# The thickness of a film with (110) faces at which ZnS (zinc blende) reaches a target mean nearest-neighbour distance

For ZnS (zinc blende), we search for the thickness of a film with (110) faces that gives a mean nearest-neighbour distance of 2.2948 Å within 0.0030 Å. The calculations use PBE in GPAW 26.7.0. The available settings are 3.9, 7.7, 11.6 and 15.4 Å, and no others.

We start at 11.6 Å and obtain 2.3124 Å.
The result exceeds the target, but one run alone does not indicate the direction. A second run at 3.9 Å gives 2.2662 Å.
Since the results at 3.9 Å and 11.6 Å bracket the target, the next run is at 7.7 Å, between the two. It gives 2.2960 Å.
This is close enough to the target of 2.2948 Å, which ends the search after three runs.